## Which of the crystals of three elements has the required maximum zone-centre phonon frequency without LO shift

Using SIESTA at the PBE level, we looked for a crystal among 10 crystals of three elements whose maximum zone-centre phonon frequency without LO shift is 837.9 cm⁻¹, within 20.0 cm⁻¹, one calculation at a time. The table gives the volume per atom of each candidate, taken from earlier calculations.

```
candidate	structure	volume per atom (Å³)
BaLiBi	P-6m2	34.23
Co2IrSi6	I4/mmm	13.86
CoPtSi2	Pmc2_1	13.57
MoPbO3	cubic perovskite	13.10
MgGeN2	R3m	12.56
MnHgSi	half-Heusler	20.36
GeSnSe2	R-3m	25.81
GeSnO4	Cmmm	11.50
SiGe6O8	P6_3mc	16.94
ZnCdTe2	Pmc2_1	32.35
```

Among earlier results for crystals of three elements, those with a larger volume per atom mostly have a lower maximum zone-centre phonon frequency without LO shift, which guides the choice here. The first candidate is BaLiBi, with a maximum zone-centre phonon frequency without LO shift of 347.5 cm⁻¹. Too low. A smaller volume per atom should help, so SiGe6O8 (16.94 Å³) comes next, giving 849.8 cm⁻¹. That identifies the crystal sought, and no further candidates are needed.